For W2Se3S (P-3m1), we searched for the pressure at which the volume per atom equals 18.17 Å³ to within 0.02 Å³, using GFN1-xTB as implemented in tblite. The setting can take only the values 0, 0.5, 1 and 1.5 GPa, and no other values were available for the calculations.

We started at 0 GPa, which gives 18.33 Å³. At this point the value is too high. It is known that pressure lowers the volume per atom. Following this, we chose 1 GPa, which gives 18.01 Å³.

A straight line through the last two runs reaches the target at about 0.50 GPa. The nearest available setting is 0.5 GPa, which gives 18.17 Å³. The result falls within the tolerance, which completes the search after three runs.